### Screening crystals that contain oxygen by Young's modulus

We search 13 crystals that contain oxygen for a Young's modulus of 67.31 GPa within 9.00 GPa, calculating each candidate separately with PBE in the unnamed plane-wave code. From earlier calculations, the volume per atom of every candidate is known:

| candidate | volume per atom (Å³) |
|---|---|
| VWO4 (Cmmm) | 10.807 |
| Rb3KNiHgO4 (Amm2) | 23.948 |
| InCu3O2 (Pmma) | 16.179 |
| Ba3ZrRu2O9 (P-3m1) | 13.702 |
| Na12CuAgAu2O8 (Amm2) | 18.310 |
| Sc3GaO6 (R-3) | 11.957 |
| AlGaCu2O4 (P-3m1) | 10.803 |
| Na3LiNb2Sb2O12 (R3) | 11.793 |
| GeO2 (P3_121) | 14.396 |
| Ba2TiSnO6 (P4/mmm) | 13.776 |
| AlInO3 (C2/m) | 12.201 |
| LiAgO (I4/mmm) | 13.685 |
| Ba2TiTaO6 (P4/mmm) | 13.556 |

For crystals that contain oxygen, earlier results link a larger volume per atom to a lower Young's modulus in most cases, and the choice of the next candidate follows this trend.

For Ba3ZrRu2O9, the first candidate, the calculation yields 229.39 GPa.

That is too high, so the next candidate has a larger volume per atom: Na12CuAgAu2O8, at 18.310 Å³. It gives 40.53 GPa.

A straight line through the last two results puts the target at a volume per atom of about 17.657 Å³. Among the remaining candidates, InCu3O2 comes nearest (16.179 Å³), and it gives 26.71 GPa.

The result for InCu3O2 moves away from the target, against the rule of thumb, so the volume per atom is not all that counts. To raise the value, the next candidate is GeO2, with a smaller volume per atom of 14.396 Å³. It gives 63.14 GPa.

This is the crystal the search looks for, so the search stops.